### Finding the pressure at which Re3B (Cmcm) reaches a target lattice parameter a

The question here is the pressure at which the lattice parameter a of Re3B (Cmcm) comes to 2.875 Å, within 0.002 Å. It is answered by calculations with r2SCAN in VASP. Calculations can be done at 0, 5, 10, 15 and 20 GPa and at no other setting.

A first calculation at 5 GPa yields 2.886 Å. It is known that pressure usually shortens the lattice parameters. With the current value too high, the search continues at 15 GPa, which yields 2.865 Å. The last two runs, joined by a straight line, point to about 10.2 GPa. At 10 GPa, the nearest setting available, the result is 2.875 Å. This is within the tolerance, and the search ends.